## Setting the volume per atom of C (graphite) by isotropic strain

At what isotropic strain does the volume per atom of C (graphite) reach 9.42 Å³, within 0.06 Å³? Calculations with PBEsol in the unnamed code answer this. Calculations can be done for -5.18, -4.53, -0.63, 0, +0.59, +1.2, +2.2, +2.63 and +3.14 % and for no other setting.

A first calculation at 0 % gives 8.59 Å³. Current value: too low. Because a stretched lattice has more volume per atom, we move to +2.63 %. Result: 9.28 Å³.

A straight line through the last two results points to +3.16 %. The nearest setting we can use is +3.14 %. It gives 9.42 Å³. Close enough to the target of 9.42 Å³. The search ends after three runs.